## Lattice parameter a of NiPdPt2Si4 (Pm) as a function of pressure

At which pressure does NiPdPt2Si4 (Pm) attain a lattice parameter a of 5.3735 Å, within a tolerance of 0.0060 Å? Calculations with PBEsol in VASP are used to answer this. The set of admissible settings is restricted to 0, 2, 4 and 8 GPa.

The first run, at 0 GPa, gives 5.4285 Å.

With the value too high, the relation that pressure usually shortens the lattice parameters determines the side on which to continue. The run at 2 GPa returns 5.4106 Å.

Fitting a straight line to the two most recent runs gives an estimate of about 6.1 GPa. The nearest setting that can be used is 8 GPa, where the result is 5.3619 Å.

The runs at 2 GPa and 8 GPa fall on opposite sides of the target. The next run, at 4 GPa between them, gives 5.3932 Å.

The target of 5.3735 Å lies between the results for 4 GPa and 8 GPa, which are neighbouring settings, but neither result is within the tolerance. The closer of the two is 8 GPa, with 5.3619 Å. Linear interpolation between the two results places the target at about 6.5 GPa.